Calculations with PBEsol in the unnamed plane-wave code are used to find which of 12 crystals that contain platinum has a phonon-limited resistivity at 300 K of 9.91 μΩ cm. Candidates are taken one by one, and a deviation of up to 0.50 μΩ cm is accepted.

For each candidate, the Fermi velocity is already known from previous calculations. The table lists these values.

| candidate | structure | mean Fermi velocity (×10⁵ m/s) |
|---|---|---|
| AuPt2 | I4/mmm | 3.6 |
| CuPt | WC type | 7.2 |
| Pd3Pt | I4/mmm | 2.7 |
| AlAgPtRu | F-43m | 3.3 |
| PtRh3 | P-6m2 | 3.5 |
| PtIr3 | P-6m2 | 4.2 |
| Pt2Si | I4/mmm | 10.5 |
| NbPtRh2 | P4/mmm | 3.8 |
| Pt3Re | I4/mmm | 5.2 |
| PtRh2 | Immm | 4.1 |
| PdPtSn2 | P-3m1 | 9.0 |
| MgNbPt2 | P4/mmm | 6.1 |

Earlier results for crystals that contain platinum show that those with a higher Fermi velocity mostly have a lower phonon-limited resistivity at 300 K. This guides the choice of the next candidate.

NbPtRh2 is calculated first. The result is 15.89 μΩ cm. Too high. The search moves to a higher Fermi velocity and takes MgNbPt2 (6.1 ×10⁵ m/s). Its result is 9.16 μΩ cm. A linear estimate through the last two points gives a Fermi velocity of about 5.8 ×10⁵ m/s. The nearest candidate still untried is Pt3Re, at 5.2 ×10⁵ m/s, and it gives 10.11 μΩ cm. This crystal is the one that was looked for, and the search ends after three runs.